The task is to find, among 12 crystals that contain germanium, a crystal whose Young's modulus is 283 GPa within 8 GPa. Each candidate is computed in turn with PBEsol in the unnamed plane-wave code. Earlier calculations give the following values of volume per atom for the candidates.

```
candidate   structure  volume per atom (Å³)
NiPdSiGe           Pm                 13.81
ReGe2            C2/m                 15.84
Sc2GeSnO7          Cm                 13.28
GePb         wurtzite                 31.50
TiNbGe2          Amm2                 16.19
Si7Ge              Pm                 20.32
TiNbSi2Ge2       F222                 14.88
Hf2SiGeO8        Cmm2                 10.49
MoSiGe           F222                 14.05
NbMn2Ge          Ama2                 12.89
Ti2Pt2SiGe      P-4m2                 16.94
CuAuGe2         P-3m1                 16.98
```

Since earlier results for crystals that contain germanium show that a larger volume per atom mostly comes with a lower Young's modulus, the volume per atom serves as a guide.

Starting with ReGe2, the calculation gives a Young's modulus of 261 GPa. Too low, then. Next is TiNbSi2Ge2, whose volume per atom of 14.88 Å³ is smaller, and it yields 279 GPa. Since this crystal meets the target, the search is complete after two runs.